Calculations with PET-OMAD-S, performed in UPET, are used to determine the share of Au replaced by Ag at which the Young's modulus of CuAu5Sn6 (R-3) equals 68.1 GPa to within 1.0 GPa. Within this study, a crystal can be evaluated at 0, 20, 60, 80 and 100 % only.

A first calculation is made at 60 % and returns 56.3 GPa. The value is too low. Since one run alone does not indicate the direction, a further calculation is performed at 20 %. It yields 63.2 GPa. The last step moved in the right direction but not far enough. The next run is therefore made further on, at 0 %, and gives 68.4 GPa. The target of 68.1 GPa is thereby met within the tolerance, and the search stops here. Exactly 68.1 GPa would, by interpolation between the runs, correspond to a setting of about 1.2 %.